BaZrN2 (P4/nmm): setting the band gap through the choice of pressure

The question is at which pressure the band gap of BaZrN2 (P4/nmm) reaches 1.33 eV, within 0.01 eV. I approached it with r2SCAN calculations in the unnamed plane-wave code. Please keep in mind that only 0, 4, 8, 12 and 16 GPa can be computed. Intermediate settings are not accessible.

At 8 GPa, the calculation gives 1.37 eV. Too high, but with only one run the direction is unknown. A run at 0 GPa gave 1.47 eV. Drawing a straight line through the two most recent points puts the target near 11.2 GPa, so the next run is at 12 GPa, the closest setting available, and it yields 1.33 eV. With the result inside the tolerance, the search stops at this point.